# Screening crystals of space group P3m1 for a chosen minimum direct gap

In this section I try to find which of 11 crystals of space group P3m1 has a minimum direct gap of 3.94 eV to within 0.20 eV, calculating the minimum direct gap of one candidate after another with r2SCAN in VASP. The following table summarises the volume per atom of each candidate as known from earlier calculations.

| candidate | volume per atom (Å³) |
|---|---|
| Ga2BAs3 | 19.744 |
| Al3GaB2N6 | 9.119 |
| Al5BN6 | 9.700 |
| Al5BAs6 | 21.433 |
| MgCdSnS3 | 20.915 |
| LaYIn2O6 | 13.586 |
| Zn3HgSe4 | 24.349 |
| Zn3Cd3Te5S | 30.161 |
| HfSi3O8 | 19.608 |
| B2SbP | 14.809 |
| CdPbSe2 | 33.730 |

Among crystals of space group P3m1, previous results suggest that when the volume per atom is larger, the minimum direct gap is mostly smaller, so this relation was used to select candidates.

The search begins with MgCdSnS3, for which the calculation gives 1.54 eV. This is too low, so the next candidate should have a smaller volume per atom: Al3GaB2N6, with a volume per atom of 9.119 Å³, which gives 4.06 eV. This value is sufficiently close to the target, so this crystal is the one the search was aiming for.